**Selecting from crystals of two elements by Young's modulus**

Here the search runs over 16 crystals of two elements, seeking a Young's modulus of 95 GPa within 10 GPa. We compute one candidate at a time, with PW91 in VASP. Earlier calculations give the following values of volume per atom for the candidates.

```
candidate           volume per atom (Å³)
AlAs (zinc blende)                  23.5
FePt3 (Cu3Au type)                  15.0
SiGe (NiAs type)                    18.6
CrSi2 (P6_222)                      12.0
AlN (wurtzite)                      10.6
Bi5Sb3 (R3m)                        35.2
AlN (P6_3/mmc)                       9.9
MgAu (CsCl type)                    18.1
AuPt (P4/mmm)                       16.8
AlN (NiAs type)                      8.6
Nb3W (P4/mmm)                       17.7
AlRu (CsCl type)                    13.6
GeSn (zinc blende)                  30.2
Ni3Si (Cu3Au type)                  10.8
SiC (zinc blende)                   10.5
TiRu (CsCl type)                    14.6
```

For crystals of two elements, previous results suggest that the Young's modulus is mostly lower where the volume per atom is larger. The choice is guided by this. Our first choice is Bi5Sb3. Its Young's modulus is 42 GPa. Since this falls short, we choose a candidate with a smaller volume per atom, namely GeSn (30.2 Å³). Its result is 72 GPa. The linear estimate from the last two results places the target near a volume per atom of 26.4 Å³. The closest remaining candidate is AlAs, at 23.5 Å³, which yields 100 GPa. That matches 95 GPa within the tolerance, so this crystal is the one sought, found after three runs.